## Zn3TeSeS (P3m1): setting the volume per atom by biaxial strain in the (0001) plane

This brief seeks the biaxial strain in the (0001) plane that brings the volume per atom of Zn3TeSeS (P3m1) to 23.778 Å³ within 0.020 Å³, using Stillinger-Weber in LAMMPS. The choice of setting is confined to -1.5, -1, -0.5 and 0 %.

A first run at 0 % yields 23.896 Å³. So far the value is too high. It is known that stretching a crystal usually gives it more volume. Accordingly, -1 % is tried next and gives 23.640 Å³. The straight line through the two most recent runs meets the target at about -0.46 %. At -0.5 %, the nearest setting, the result is 23.768 Å³. That is close enough to 23.778 Å³, and the search finishes here.